Adjusting the share of N replaced by P to reach a set density in BN (zinc blende)

The aim was to find the share of N replaced by P for which BN (zinc blende) has a density of 3.21 g/cm³, to a tolerance of 0.03 g/cm³. Calculations were carried out with PET-OMAD-S in UPET. Runs are available at 0, 25, 50, 75 and 100 % and at no other settings.

The first calculation, at 100 %, gave 3.01 g/cm³. An extreme setting was used for the first run, and its value fell short of the target. The remaining candidates therefore all lay to one side of it. Moving to 50 % gave 3.20 g/cm³. With this value inside the tolerance, the search was concluded.